From a pool of 10 crystals of space group Pmn2_1, one candidate at a time is calculated with HSE06@PBE in GPAW 26.7.0, with the goal of finding a band gap of 2.577 eV to within 0.200 eV. All structures had been optimised with r2SCAN before the present calculations.

The mean atomic mass, already known for every candidate, is listed below.

| candidate | mean atomic mass (u) |
|---|---|
| Mg2GaAgSe2S2 | 56 |
| ZrSiO4 | 31 |
| GaInSeS | 74 |
| GaHO2 | 26 |
| InHO2 | 37 |
| In3AsP2 | 80 |
| HfWO5 | 63 |
| GaAgHg2S4 | 88 |
| Si3Ge | 39 |
| AlHO2 | 15 |

Earlier results for crystals of space group Pmn2_1 indicate that those with a higher mean atomic mass mostly have a smaller band gap, and this trend guides the choice of candidates.

We begin with GaInSeS, for which the band gap is 2.182 eV. As this falls short of the target, a crystal with a lower mean atomic mass is chosen next: HfWO5, with 63 u, which gives 2.577 eV. This crystal thus satisfies the target, and the search ends after two runs in total.